## Searching crystals of space group R-3m for a given density

Which of 11 crystals of space group R-3m has a density of 6.89 g/cm³, within 0.30 g/cm³? To answer this, the candidates are calculated one at a time with PBE in Quantum ESPRESSO 7.5. The table lists each candidate with its mean atomic mass, which is already known.

| candidate | mean atomic mass (u) |
|---|---|
| CrAgO2 | 48 |
| Ti4TaC5 | 43 |
| Mn4PdPt | 87 |
| ZrHf3C4 | 84 |
| LiAsO2 | 28 |
| Al3Ag | 47 |
| ScCuF4 | 31 |
| K3Au3Sb2 | 119 |
| ZrRuN2 | 55 |
| Co2NiIr | 92 |
| LiYF4 | 29 |

The choice is guided by earlier results. For crystals of space group R-3m, those with a higher mean atomic mass mostly show a higher density.

Mn4PdPt is the first candidate. Its density is 8.49 g/cm³. The value is too high. So the search moves to a lower mean atomic mass. The next candidate is ZrHf3C4 (84 u), which gives 11.02 g/cm³. For ZrHf3C4, the value moved away from the target, against the rule. The mean atomic mass alone does not decide the result. The search continues. Since the value is too high, a crystal with a lower mean atomic mass comes next. That is Ti4TaC5, at 43 u, and it yields 6.90 g/cm³. This crystal is the one sought. The search took three runs.